At which share of Ca replaced by Cd does the volume per atom of CaCO3 (Pnma) reach 12.676 Å³, within 0.020 Å³? This is answered by calculations with MACE-MPA-0 in MACE. The possible settings for a run are limited to 0, 25, 50, 75 and 100 %, so the answer has to be found among these values.

We begin at 100 %, which yields 12.400 Å³.
The starting setting was the most extreme one available, and the value it produced was too low. It follows that the answer must lie among the settings on one side only. The next step therefore takes 50 %, with the result 12.674 Å³.
With this the target of 12.676 Å³ is met within the tolerance, and the search is complete.